Screening crystals that contain tantalum by shear modulus

We search 14 crystals that contain tantalum for a shear modulus of 160.6 GPa, with a tolerance of 6.0 GPa, calculating one candidate at a time with PET-MAD-S 1.6 in UPET 0.3.1.

The table below lists the formation energy of every candidate, taken from earlier calculations.

```
candidate   structure  formation energy (eV/atom)
Ta2GeC           R-3m                     -0.4985
TaNb2C3           R32                     -0.3370
TaNb6C7          R-3m                     -0.6954
TaWSi2Ge2        C2/m                     -0.1340
Ta2SiC           R-3m                     -0.5099
Ta3NbAs2P2         Cm                     -0.8522
Ta2Mo2CN         P2/m                     -0.5492
HfTa2CN2         P3m1                     -1.1781
Ta3MoC4          Pmmm                     -0.5311
TaW              Cmmm                     -0.0600
TaPdGe         P4/nmm                     -0.2771
Hf4TaNb2C7         Cm                     -0.9702
TaNb5            P2/m                     -0.0029
TaMo2CN2         P3m1                     -0.5886
```

Previous work on crystals that contain tantalum shows that a higher formation energy mostly comes with a lower shear modulus, which gives us a sensible order in which to try the candidates.

1. For Ta3MoC4, the first candidate, the calculated shear modulus is 136.3 GPa.
2. Too low. A lower formation energy should help, so TaMo2CN2 is next, with a formation energy of -0.5886 eV/atom. It gives 161.8 GPa.

This is the crystal we were looking for, so the search stops here.